### Identifying a crystal with a specified maximum zone-centre phonon frequency without LO shift among crystals of space group P-3m1

The question is which of 12 crystals of space group P-3m1 has a maximum zone-centre phonon frequency without LO shift within 3.0 cm⁻¹ of 243.9 cm⁻¹. EAM calculations in LAMMPS are done for one candidate at a time.

The following table gives the volume per atom of every candidate. These values come from earlier calculations.

\begin{tabular}{lr}
\hline
candidate & volume per atom (Å³) \\
\hline
Ta3Cu2 & 16.2 \\
FeCo3 & 11.2 \\
Ti4W5 & 16.6 \\
FePt5 & 14.3 \\
WMo2 & 15.8 \\
TaAl & 17.7 \\
Ni5Pd & 11.8 \\
Ni2Pt & 12.0 \\
Fe2Pd & 12.9 \\
Co2Pd & 12.6 \\
Ni3Pd & 12.2 \\
W2Mo & 15.9 \\
\hline
\end{tabular}

Earlier results for crystals of space group P-3m1 show that those with a larger volume per atom mostly have a lower maximum zone-centre phonon frequency without LO shift. This was used to guide the choice.

1. For the first candidate, Ni5Pd, the result is 303.6 cm⁻¹.
2. The result is too high, so a crystal with a larger volume per atom is chosen next: Ta3Cu2, with 16.2 Å³. It gives 234.6 cm⁻¹.
3. A straight line through the last two results puts the target at a volume per atom of about 15.6 Å³. Of the candidates left, WMo2 comes nearest, with 15.8 Å³, and it gives 254.2 cm⁻¹.
4. From the last two results, a linear estimate gives roughly 16.0 Å³ for the volume per atom. The candidate left that comes nearest is W2Mo (15.9 Å³). It gives 243.9 cm⁻¹.

This is the crystal being searched for, and the search ends after four runs.